Share of Te replaced by Se and the mean nearest-neighbour distance of WMoTe4 (single layer)

Target: a mean nearest-neighbour distance of 2.75 Å (within 0.01 Å) for WMoTe4 (single layer). The share of Te replaced by Se is varied and each setting is calculated with r2SCAN in the unnamed plane-wave code. Calculations are available only at 0, 25, 50, 75 and 100 %.

The search begins at 75 % with a result of 2.57 Å. This is too low, and one run does not show which way to go, so a second run is made at 50 %. It gives 2.61 Å.

Continuing in the same direction, the run at 25 % gives 2.65 Å. Since the last step fell short in the right direction, the search moves on to 0 %. The result is 2.74 Å. This value is close enough to 2.75 Å, so no further runs are needed. Total: four runs.